For BaSnO3 (cubic perovskite), we want a minimum optical phonon frequency of 102.77 cm⁻¹ (within 0.60 cm⁻¹) and ask which shear strain between [001] and [110] gives it. Calculations with MACE-MPA-0 in MACE were used to find out. The calculations could be done at 0, +1.2, +2.4 and +3.6 % only.

We started at +2.4 % and got 106.41 cm⁻¹. This is higher than we want, and we need a second point to see which way to go. At 0 % we get 113.84 cm⁻¹. Following a straight line through the two latest points, the target should be at roughly +3.6 %. At +3.6 %, the closest setting available, we get 102.69 cm⁻¹. This is close enough to 102.77 cm⁻¹, and we are done after three runs.